**Searching among crystals that contain chlorine for a crystal with a chosen band gap**

Among 10 crystals that contain chlorine, one with a band gap of 5.570 eV within 0.200 eV is sought. The calculations use HSE06 in PySCF 2.15.1, one candidate at a time. As input, the calculations used structures previously relaxed with PBE.

The mean atomic mass is already known for each candidate and is listed below.

```
candidate                   mean atomic mass (u)
RbCdCl3 (cubic perovskite)                  60.8
LaYCl6 (P-6)                                55.1
CsPbI2Cl (Pmmm)                            125.9
Ag3BrCl2 (P-6m2)                            79.1
LaCl3 (P6_3/m)                              61.3
CsClO4 (F-43m)                              38.7
RbClO4 (F-43m)                              30.8
Cd2PCl (P3m1)                               72.8
KClO4 (F-43m)                               23.1
LiCl (rock salt)                            21.2
```

For crystals that contain chlorine, earlier results indicate that band gap mostly falls where mean atomic mass is higher. The search uses this to pick candidates. The first candidate is KClO4, with a band gap of 6.907 eV. Since the result is too high, CsClO4 is chosen next for its higher mean atomic mass of 38.7 u, and it gives 7.091 eV. The result for CsClO4 moved away from the target, against the rule of thumb, so mean atomic mass is not all that counts. The search goes on. Since the result is above the target, RbCdCl3 is chosen next for its higher mean atomic mass of 60.8 u. Its result is 2.722 eV. Next, LaYCl6 is chosen, since its mean atomic mass of 55.1 u lies nearest to the 46.4 u given by a straight line through the last two results. It gives 5.371 eV. Here the result is within the tolerance around the target 5.570 eV, so this is the crystal sought.